# Finding the right share of K replaced by Rb for a chosen lattice parameter a in KH (rock salt)

The question here is which share of K replaced by Rb brings the lattice parameter a of KH (rock salt) to 5.792 Å, within 0.020 Å. We answer it with PBEsol calculations in VASP. The possible settings are 0, 25, 50, 75 and 100 %. Runs at other values are not an option.

At 75 %, the first calculation comes out at 5.857 Å. That is too high, and a single run does not show which way to go, so the next run is at 25 %. It gives 5.697 Å. A linear estimate from the last two runs points to about 55 %. The nearest setting we can use is 50 %, and it gives 5.780 Å. That is within the tolerance, so the search ends here after three runs.